Among 12 crystals that contain manganese, we look for a minimum optical phonon frequency of 68.42 cm⁻¹. Anything within 4.00 cm⁻¹ will do. The minimum optical phonon frequency comes from MACE-MPA-0 calculations in MACE 0.3.16, done for one candidate after another.

Each candidate's bulk modulus is known from earlier calculations. The table lists them.

```
candidate,structure,bulk modulus (GPa)
Mn3CdTe4,P-3m1,42.5
V3Mn3Ga2N2,P-4m2,145.4
MnFeC2O6,R-3,100.5
NaLiMn2S4,Pm,27.6
Sr2MnAlO5F,Pmmm,132.3
MnCoPdPt,Pmmm,176.3
NaLiMn4S8,F-43m,55.6
V2MnCo,P4/mmm,197.9
Mn3Ga2Co6Si,I4/mmm,179.9
Mn2NiSnO6,R3,174.9
HfVMn2,Heusler,183.1
MnMoB2,I4_1md,240.3
```

We can use a trend seen in crystals that contain manganese. Those with a higher bulk modulus mostly have a higher minimum optical phonon frequency.

1. First up: NaLiMn2S4. We get a minimum optical phonon frequency of 34.99 cm⁻¹.
2. Since the value is too low, a crystal with a higher bulk modulus is chosen next. This is NaLiMn4S8, with 55.6 GPa, and it gives 107.26 cm⁻¹.
3. From a straight line through the last two results, we expect the target near a bulk modulus of 40.6 GPa. Among those left, Mn3CdTe4 is nearest, with 42.5 GPa. There we get 38.09 cm⁻¹.

After three runs, the search stops here. The results so far and the search rule point to a bulk modulus between 42.5 GPa and 55.6 GPa. None of the untried candidates has a value in that range. The closest result was that of Mn3CdTe4, at 38.09 cm⁻¹.